The question here is which of 11 crystals of space group Cm has a volume per atom of 14.6 Å³, within 0.6 Å³, where the volume per atom is calculated with PBE in GPAW 26.7.0 one candidate at a time.

The following table lists the mean atomic mass of all candidates, which is already available.

```
candidate     mean atomic mass (u)
Rb2Sn4Br5Cl5                 76.41
YSc3Al2N6                    30.15
AlIn4SbP4                    73.19
Mg3ZnSe4                     56.77
Hf3W4Si5                    117.60
Na2Bi2TeS3                   85.97
Mn2PBr                       55.19
Ti7NiSi8                     38.65
W4Si5Ge3                     91.14
HfTi2Si3C6                   35.88
MgZn6CdO8                    41.06
```

Since earlier results for crystals of space group Cm show that those with a higher mean atomic mass mostly have a larger volume per atom, we let the mean atomic mass guide which candidate comes next.

A first calculation for Na2Bi2TeS3 gives a volume per atom of 26.7 Å³. The target lies below this value. The next crystal should have a lower mean atomic mass, and Ti7NiSi8, at 38.65 u, is chosen. Its result is 14.8 Å³. Since the result agrees with the target value, 14.6 Å³, within the tolerance, this is the crystal we wanted.